At what strain along [1-100] under uniaxial stress does W3Mo5N8 (P-3m1) reach a density of 11.82 g/cm³, to within 0.01 g/cm³? Calculations with r2SCAN in VASP 6.6.1 can settle this. Only the following settings are available for the runs: -3, -2, -1 and 0 %.

Starting at 0 %, the run gives 11.76 g/cm³. At this point the result is too low. The physics helps here: stretching a crystal usually lowers its density. So -2 % is the sensible next step, and it returns 11.88 g/cm³. A linear estimate from the last two runs says about -1.0 %. So the next run is at -1 %, the nearest available, giving 11.82 g/cm³. The result is within the tolerance around the target, which ends the search after three runs.